At which biaxial strain in the (001) plane does the strain normal to the plane of K2TaNbO6 (P4mm) come to −1.0 %, give or take 0.2 %? We answer this with PBE runs in VASP. The available settings are limited to -1.6, -0.8, +0.8 and +1.6 %, and the answer must be sought among these.

Run 1 at +1.6 % gives −1.6 %.

With the value too low and knowing that a crystal that is stretched in a plane usually gets thinner across it, we step over to −0.8 %. That run gives 1.2 %.

The linear estimate says about +1.09 %. We ran the nearest available setting, +0.8 %, and got −0.9 %.

That is within the tolerance, so the search stops here after three runs.